## Candidates from crystals of space group P4/mmm for a required transverse speed of sound

Search over 10 crystals of space group P4/mmm for a transverse speed of sound of 3.200 km/s, to within 0.070 km/s. Calculations: PET-OMat-S in UPET, one crystal at a time. Mean nearest-neighbour distance for each candidate, from earlier calculations:

```
candidate  mean nearest-neighbour distance (Å)
Ru2WMo                                  2.7471
HfCrC2                                  2.1957
MgPbS2                                  2.8478
NaNbSO2                                 2.2584
AlCu2Mo3                                2.6582
Ru2SiGe                                 2.5855
Re3MoO12                                1.8927
La2CuAg                                 3.2065
BaZrFe2O6                               2.0961
Al4CuIr5                                2.5743
```

Guide for the search: among crystals of space group P4/mmm, the mean nearest-neighbour distance and the transverse speed of sound have mostly moved in opposite directions in earlier results, a larger mean nearest-neighbour distance going with a lower transverse speed of sound.

Run 1: Ru2WMo, with a transverse speed of sound of 2.896 km/s. Too low, so next a crystal with a smaller mean nearest-neighbour distance: Ru2SiGe (mean nearest-neighbour distance 2.5855 Å), which gives 3.195 km/s. Match found: this is the crystal that was looked for. Search closed.